## Determination of the thickness of a film with (11-20) faces that gives GaAlAs2 (R3m) the required minimum direct gap

The thickness of a film with (11-20) faces is varied until the minimum direct gap of GaAlAs2 (R3m) equals 1.19 eV to within 0.04 eV. Each run is a calculation with PBE in CP2K. The geometries were taken from an earlier relaxation carried out with PBEsol. The set of admissible settings is restricted to 4, 8, 12.1 and 16.1 Å.

The first run, at 12.1 Å, gives 1.29 eV. As the value is too high and its dependence on the setting is not yet known, the next run is made at 4 Å, with the result 1.91 eV. Reversing the direction of the search, the next run is made at 16.1 Å. It gives 1.18 eV. This value agrees with the target of 1.19 eV within the tolerance, so no further run is required.